At which share of In replaced by Al does Ga2In4TeSe5 (single layer) have a film height of 5.479 Å, within 0.010 Å? To find out, we run PET-OMat-S calculations in UPET at several settings. Calculations are available only at 0, 12.5, 62.5, 75 and 100 %, so the answer has to be chosen from among these settings.

The search opens with a run at 12.5 %, which gives 5.443 Å.

The value is below the target, but one run alone does not show the direction, so we try 0 % next and obtain 5.480 Å.

Since this lies within the tolerance of the target value, we stop here, having made two runs in total.